The aim was to find the pressure that brings the mean nearest-neighbour distance of LuY2ClO4 (P4/mmm) to 2.2834 Å, within a tolerance of 0.0030 Å, on the basis of PBE calculations carried out in VASP 6.6.1. Runs can be carried out only at 0, 3, 6 and 9 GPa, with no intermediate settings.

We began at 0 GPa, which yields 2.3437 Å. With the current value too high, the choice of the next setting follows from the fact that pressure usually brings the atoms closer together. Accordingly, 3 GPa is calculated next and yields 2.3191 Å. From a straight line through the last two points, the target should lie at roughly 7.4 GPa. The run at 6 GPa, the nearest setting available, yields 2.2991 Å. A straight line through the last two runs reaches the target at about 8.4 GPa. The nearest available setting is 9 GPa, which gives 2.2822 Å. This agrees with the target of 2.2834 Å within the tolerance, and the search therefore ends here.